## Which biaxial strain in the (001) plane puts the in-plane stress of Si3Ge5 (P-43m) where I want it

I want to find the biaxial strain in the (001) plane at which the in-plane stress of Si3Ge5 (P-43m) reaches -0.188 GPa, within 0.020 GPa, using CHGNet 0.3.0 calculations in the chgnet package. My runs have to be done at one of -1, -0.5, +0.5 and +1 %.

First setting tried: +0.5 %. Result: 0.048 GPa. The current value is too high, and more stretching needs more tensile stress. That points me to -1 %, which came out at -0.185 GPa. Good enough: the result is within tolerance, and I made two runs in total.